Searching crystals that contain hafnium for a target transverse speed of sound

Using MACE 0.3.16 with MACE-MPA-0, we calculate the transverse speed of sound of 16 crystals that contain hafnium, one at a time, looking for a value of 1.725 km/s within 0.080 km/s. Earlier calculations have already provided the volume per atom for all the candidates, which are listed here.

| candidate | structure | volume per atom (Å³) |
|---|---|---|
| Hf2TiC2N | P3m1 | 11.58 |
| HfTi2NiSi4 | Pm | 14.62 |
| HfWC2 | P4/mmm | 11.34 |
| KHf2RuO6 | C2/m | 14.99 |
| ZrHfNbN3 | P2_1/m | 11.75 |
| HfNbO4 | P2_1/c | 12.54 |
| Hf2TiNbO8 | P2 | 13.48 |
| Ba2HfNbO6 | P4/mmm | 14.63 |
| Zr4HfN5 | C2/m | 12.13 |
| ZrHfTi2N4 | P4mm | 10.93 |
| Hf2TiNbSi8 | Pmm2 | 15.36 |
| Ba2HfTe4 | I4/mmm | 38.59 |
| HfTi2RuO8 | C2/m | 11.31 |
| Zr7HfN8 | C2/m | 12.17 |
| HfTiSiSnO8 | Pmmm | 11.12 |
| Sr2HfTiO6 | P4/m | 13.10 |

Among crystals that contain hafnium, a larger volume per atom has mostly gone with a lower transverse speed of sound in earlier results. This helps us decide which candidate to try.

We start with Hf2TiNbSi8. Its transverse speed of sound is calculated to be 3.955 km/s. Too high. A larger volume per atom should help, so Ba2HfTe4 is next, with a volume per atom of 38.59 Å³. It gives 1.722 km/s. The target of 1.725 km/s is met within the tolerance, so this is the crystal we wanted.